The mean nearest-neighbour distance of SrMgSe2 (R-3m) was calculated with UPET at the PET-OMat-S+D3(BJ) level for several values of the biaxial strain in the (0001) plane, until a value of 2.8315 Å was reached within 0.0020 Å. No runs are possible at settings other than -1.5, -0.75, 0, +0.75 and +1.5 %.

At 0 %, a value of 2.8524 Å was obtained.

The value obtained so far was too high. Since stretching a crystal usually moves its atoms apart, the search moved to −1.5 %, which gave 2.8324 Å.

The target of 2.8315 Å is thus met within the tolerance, and the search was concluded after two runs.